Target transverse speed of sound in crystals that contain nitrogen

Which of 10 crystals that contain nitrogen has a transverse speed of sound of 5.0 km/s, within 0.1 km/s? We calculate the transverse speed of sound for one candidate at a time with PET-MAD-S 1.6 in UPET. The table lists the mean atomic mass of each candidate. These values are already known.

```json
[
  {"candidate": "GaInN2", "structure": "P4/mmm", "mean atomic mass (u)": 53},
  {"candidate": "HfTiCN", "structure": "Cm", "mean atomic mass (u)": 63},
  {"candidate": "AlIn5SbAs3N2", "structure": "P1", "mean atomic mass (u)": 81},
  {"candidate": "Ga3InN4", "structure": "P-43m", "mean atomic mass (u)": 48},
  {"candidate": "B3PN2", "structure": "I-4m2", "mean atomic mass (u)": 15},
  {"candidate": "SrAgN", "structure": "P4_2/mmc", "mean atomic mass (u)": 70},
  {"candidate": "WMo2N3", "structure": "Cm", "mean atomic mass (u)": 70},
  {"candidate": "Hf3Mo3CN5", "structure": "P2/m", "mean atomic mass (u)": 75},
  {"candidate": "SrZnNF", "structure": "P4/nmm", "mean atomic mass (u)": 47},
  {"candidate": "Sc3InN4", "structure": "I4/mmm", "mean atomic mass (u)": 38}
]
```

For crystals that contain nitrogen, earlier results link the two properties. Those with a higher mean atomic mass mostly have a lower transverse speed of sound. The next candidate is chosen on this basis.

First we calculate WMo2N3. The transverse speed of sound is 3.8 km/s. This is too low. So a crystal with a lower mean atomic mass is next: GaInN2, with 53 u. It gives 3.9 km/s. Too low. We pick a candidate with a lower mean atomic mass, Sc3InN4 (38 u). The result is 5.0 km/s. This crystal meets the target of 5.0 km/s. The search ends here.